A target volume per atom of 23.290 Å³ for Si2GeSn (P-4m2), within 0.010 Å³, is approached by varying the strain along [001] under uniaxial stress, with each run computed using LDA in VASP. Only the settings -3, -2, -1 and 0 % were accessible to the calculations.

The first run, at 0 %, gives 23.543 Å³. -1 % was tried next, because the value so far was too high and stretching a crystal usually gives it more volume. It gave 23.456 Å³. From a straight line through the two most recent results, the target is expected at about -2.9 %. At -3 %, the nearest available setting, 23.289 Å³ is obtained. The tolerance is therefore satisfied, and the search was completed after three runs.